**Tuning the minimum direct gap of MgO (rock salt) by thickness of a film with (001) faces**

At which thickness of a film with (001) faces does MgO (rock salt) reach a minimum direct gap of 5.062 eV, within 0.010 eV? We determine this by HSE06@PBE calculations with GPAW. The crystal structures had been relaxed with r2SCAN before these calculations. Keep in mind that calculations are possible at 4.2, 6.3, 8.4 and 10.5 Å and at no other settings.

We begin with 10.5 Å, which yields 5.203 eV.

Because the opening run was made at an extreme setting and already gave a value that is too high, the search can only move in one direction. We continue with 8.4 Å, which yields 5.155 eV.

Right direction, not far enough. A run at 6.3 Å gives 5.064 eV.

Since this value is within the tolerance, we stop here, after three runs.